The aim is an in-plane stress of 3.026 GPa for Al2Ru (Fddd), within 0.400 GPa, by changing the biaxial strain in the (100) plane. Each setting was calculated with PBEsol, using the unnamed code. Keep in mind that we can only run the calculations at -1, -0.5, +0.5 and +1 %, so the answer has to be one of those settings.

At +1 %, the starting point, the result is 3.823 GPa.

The current result is too high, and more stretching needs more tensile stress. Putting those two together, the next setting to try was +0.5 %. It gave 1.965 GPa.

The search ends without a match. The target of 3.026 GPa falls between the results for the neighbouring settings +0.5 % and +1 %, and both miss it by more than the tolerance. +1 % comes closest, with 3.823 GPa. Interpolating linearly, the target would be reached at roughly +0.79 %.